At which pressure does the mean nearest-neighbour distance of Y2GaInO6 (P-6m2) come to 2.053 Å, within a tolerance of 0.001 Å? This is established through calculations with PET-OMAD-S using UPET. Results can be obtained at 0, 1.5, 3 and 6 GPa, and at no other settings.

The first run, at 0 GPa, gives 2.059 Å. The result so far is too high. The relation that pressure usually brings the atoms closer together determines the side on which the search continues, and the calculation at 1.5 GPa yields 2.053 Å. The target is thereby reached within the tolerance, and the search closes after two runs.